Among 15 crystals that contain scandium, we look for one with an effective electron mass of 1.92 mₑ, to within 0.07 mₑ. Each candidate is calculated in turn with PBE, using CP2K 2026.2. The structures used here were not relaxed with the same method. They had been relaxed earlier with LDA.

For each candidate the band gap is known from earlier calculations, and the values are as follows.

```
candidate     structure  band gap (eV)
Sc4GaN5            R-3m          0.321
ScInCu2O4          C2/m          1.139
Sr2ScNbO6          Amm2          1.522
YSc2In2N5           R3m          0.702
LuY2ScTa4O16         C2          3.896
YScGaN3            P3m1          0.759
Sc5GaN6           P-62m          0.786
Sc2TaNbO8            P2          3.931
LaScO3             C2/m          3.268
Sc3GaIn2N6         C2/m          0.623
Sc2CdS4              P1          2.177
LuScAl2O6         I-42m          3.063
YSc3In2N6          C2/m          0.644
LaScO3             P3m1          3.633
ScInO3         P6_3/mmc          2.574
```

In earlier results for crystals that contain scandium, the band gap and the effective electron mass mostly rise together: a larger band gap tends to come with a larger effective electron mass. This informs which candidate we take.

1. The search begins with Sr2ScNbO6, whose effective electron mass turns out to be 0.94 mₑ.
2. We are below the target, so we move to a larger band gap and take LaScO3 (P3m1) (3.633 eV). The result is 0.98 mₑ.
3. Too low. The next candidate, Sc2TaNbO8, has a larger band gap of 3.931 eV and gives 1.95 mₑ.

That matches the target of 1.92 mₑ, so this crystal is the one sought.